Finding the share of Ge replaced by Si at which MgGeN2 (Pna2_1) has the desired band gap

For MgGeN2 (Pna2_1), the share of Ge replaced by Si is sought at which the band gap equals 3.02 eV to within 0.07 eV. The calculations use PBE in VASP. The available settings are limited to 0, 25, 50, 75 and 100 %, and no runs can be made at other values.

A first run is made at 75 %. It gives 3.59 eV. The value is too high, but a single run does not indicate the direction. A second run at 100 % gives 3.99 eV.

From a straight line through the last two points, about 39 % is expected to meet the target. The nearest setting is 50 %, and it gives 3.30 eV. A linear estimate through the two latest runs gives about 30 %. The run at the nearest setting, 25 %, yields 2.99 eV. The result lies within the tolerance of the target value, so the search is complete after four runs.